We seek the thickness of a hydrogen-capped film with (110) faces at which Si (diamond) attains a minimum direct gap of 0.930 eV to within 0.030 eV, determining it through PBE calculations in ABINIT 10.8.3. Only the settings 5.8, 9.7, 13.6 and 17.4 Å are accessible to the calculations, which restricts the comparison to these points.

The first run, at 9.7 Å, gives 1.079 eV. Being too high, the value calls for a second run to find the direction, and at 17.4 Å this yields 0.866 eV. Because the target falls between what was found at 9.7 Å and at 17.4 Å, the search continues at 13.6 Å, between the two, and obtains 0.932 eV. As this result falls within the tolerance around the target of 0.930 eV, the search stopped at this point.